The task was to find, by calculation with PBEsol in the unnamed code, the biaxial strain in the plane normal to [001] at which ZnS (wurtzite) has a shortest interatomic distance of 2.313 Å within 0.002 Å. Keep in mind that we can run it at -3, -2.4, -1.8, -1.2, -0.6 and 0 %, and at no other setting.

The first run, at -1.2 %, gave 2.305 Å.

Up to now the value is too low. It is known that stretching a crystal usually moves its atoms apart. Following that, the search moves on to 0 %, where the result is 2.319 Å.

A linear estimate from the last two runs gives about -0.51 %. The next run was therefore at -0.6 %, the nearest available setting, with a result of 2.312 Å.

That meets the target within the tolerance, so there was no need to go further. In all, the search used three runs.

I have collected all of these runs in the table below, kept in the order in which they were made.

| strain (%) | shortest distance (Å) |
|---|---|
| -1.2 | 2.305 |
| 0 | 2.319 |
| -0.6 | 2.312 |